## Target minimum optical phonon frequency among crystals with the Heusler structure that contain silver

Which of 14 crystals with the Heusler structure that contain silver has a minimum optical phonon frequency of 91 cm⁻¹, within 2 cm⁻¹? Candidates are calculated one at a time with PBEsol in VASP.

The bulk modulus of every candidate is known from earlier calculations and is listed below.

```
candidate	bulk modulus (GPa)
Li2InAg	45
Ni2AgSn	159
LiCdAg2	75
YAlAg2	95
YInAg2	90
LiAlAg2	86
MgZnAg2	93
NbAgRu2	238
AgPd2Bi	133
ScInAg2	100
LiAg2Ge	81
AgAuPd2	169
MgCdAg2	86
Al2CoAg	148
```

The choice is guided by earlier results for crystals with the Heusler structure that contain silver: a higher bulk modulus there mostly comes with a higher minimum optical phonon frequency.

First, AgAuPd2 is calculated. Its minimum optical phonon frequency is 125 cm⁻¹. Since the value is too high, the next candidate is YInAg2, whose bulk modulus is lower (90 GPa). Result: 92 cm⁻¹. With this crystal the target 91 cm⁻¹ is met, and the search ends after two runs.